It is to be determined at which thickness of a film with (101) faces the electron affinity of SnO2 (rutile) is 6.532 eV, with a tolerance of 0.002 eV. PBEsol calculations in the unnamed code are used for this. The runs are limited to 5.3, 8, 10.7 and 13.3 Å, and no other settings can be calculated.

A first run was made at 8 Å, giving 6.445 eV. This value is too low, and from a single run the direction of the correction cannot be told, so a second run was made at 10.7 Å. It gave 6.527 eV. The next run was made further along, at 13.3 Å, because the last step had not gone far enough. It gave 6.533 eV. At 13.3 Å, a value of 6.533 eV was found, which meets the target of 6.532 eV. The search took three runs.